## Matching a required effective electron mass within crystals of three elements

There are 12 crystals of three elements to choose from, and the goal is an effective electron mass of 0.57 mₑ within 0.02 mₑ. Candidates are calculated in turn with PBE+D3(BJ) in CP2K. Before these calculations, the structures had been relaxed with PBEsol.

Earlier calculations already provide the band gap of all candidates:

\begin{tabular}{lrr}
\hline
candidate & structure & band gap (eV) \\
\hline
Al3InO6 & R3 & 3.695 \\
NaLiSe2 & P6\_3/mmc & 0.326 \\
K4I3Cl & Pm-3m & 4.180 \\
SiSn3O8 & Pmm2 & 1.156 \\
Li5SbO & F-43m & 0.752 \\
Al8As7P & P3m1 & 1.729 \\
CdSe2O5 & C2/c & 3.045 \\
Ga5As3P2 & R3m & 0.858 \\
Cs2SnCl6 & Fm-3m & 2.655 \\
Mg2P2O7 & C2/m & 5.484 \\
SrCa2F6 & I4/mmm & 7.133 \\
BiSbO4 & P2\_1/c & 1.460 \\
\hline
\end{tabular}

Among crystals of three elements, a larger band gap has mostly gone with a larger effective electron mass in earlier results, so the next candidate is chosen accordingly. Starting with Al3InO6, the calculated effective electron mass is 0.36 mₑ. Too low. The next candidate is Mg2P2O7, whose band gap is larger at 5.484 eV, and it gives 0.46 mₑ. The result is below the target, so I moved to a crystal with a larger band gap, namely SrCa2F6 at 7.133 eV. It gives 0.58 mₑ. That result is within the tolerance of the target, so this is the crystal the search was after.